# A search of crystals of space group Cmcm for a given minimum direct gap

Out of 12 crystals of space group Cmcm, I looked for one with a minimum direct gap of 1.35 eV, within 0.10 eV. Each candidate was calculated in turn using PBE in VASP 6.6.1. The following table shows the formation energy of each candidate, which was obtained in earlier calculations.

```
candidate  formation energy (eV/atom)
SrLuCuS3                       -1.661
Na2AuP                         -0.492
SrSnO3                         -2.172
K2CuSb                         -0.322
TaAsO4                         -2.054
TlGeI3                         -0.569
SrCuBiS3                       -0.897
SrHgTeO                        -1.061
Lu3NbO7                        -3.378
RbNaSe                         -0.923
SrScCuS3                       -1.615
BaCaZr2O6                      -3.285
```

In earlier results for crystals of space group Cmcm, the formation energy and the minimum direct gap mostly move in opposite directions, with a higher formation energy going with a smaller minimum direct gap, and this guided the choice.

First, TlGeI3 was calculated, and the result is 1.78 eV.

As this is too high, a crystal with a higher formation energy was needed, and K2CuSb, at -0.322 eV/atom, gives 1.29 eV.

Since this is within the tolerance, the search ended here with the crystal that was being looked for, having needed two runs.